Finding the strain along [0001] under uniaxial stress that gives LuF3 (P-3c1) a wanted band gap

I ask at which strain along [0001] under uniaxial stress the band gap of LuF3 (P-3c1) reaches 7.928 eV, within 0.005 eV, and answer it with PBEsol calculations in VASP. I can only run calculations at the following settings: 0, +1.2, +2.4 and +3.6 %.

The run at 0 % comes first and gives 7.955 eV. The first run used a setting at one end of the available range, and its result was too high. Only the settings on one side of it are left, so I run +2.4 % next. It gives 7.891 eV. A linear estimate from the last two runs puts the target near +1.0 %. I run at +1.2 %, the closest available setting, and get 7.925 eV. With 7.925 eV at +1.2 %, the target of 7.928 eV is met. The search took three runs.